This search looks among 11 crystals of space group P2_1/m for one whose Debye temperature equals 759 K, within 20 K. Candidates are calculated one after the other with PBEsol in the unnamed code. Previous calculations have determined the mean nearest-neighbour distance of each candidate. These values are collected in the table below.

```
candidate  mean nearest-neighbour distance (Å)
Mg2CdO3                                  2.132
Mg2ZnO3                                  2.104
Si2GeN4                                  1.748
Sr2ZnBiP                                 2.621
CsAg2ICl2                                2.766
SiGeSnN4                                 1.806
Ge2SnN4                                  1.866
SiSn2N4                                  1.861
YCdBrO2                                  2.286
TiSnO3                                   1.893
ZrInAgTe3                                2.887
```

For crystals of space group P2_1/m, earlier results indicate that the Debye temperature is mostly lower where the mean nearest-neighbour distance is larger. The search uses this to decide which candidate to try.

The first candidate is Ge2SnN4, with a calculated Debye temperature of 439 K.

Because the value is too low, the search turns to Si2GeN4, which has a smaller mean nearest-neighbour distance (1.748 Å). The calculation gives 760 K.

That meets the target of 759 K within the tolerance, and the search stops after two runs.